For ZrTaCN (P3m1), I searched for the strain along [1-100] under uniaxial stress that gives a transverse strain of 0.286 %, within 0.050 %. The runs used PBE in CP2K 2026.2. The runs are limited to -2.4, -1.2, +1.2 and +2.4 %.

I started at -2.4 %. That gives 0.529 %.

Right now the value is too high. Since a crystal that is stretched in one direction usually shrinks across it, I moved to -1.2 %. The value there is 0.259 %. This is close enough to 0.286 %. The search ends after two runs.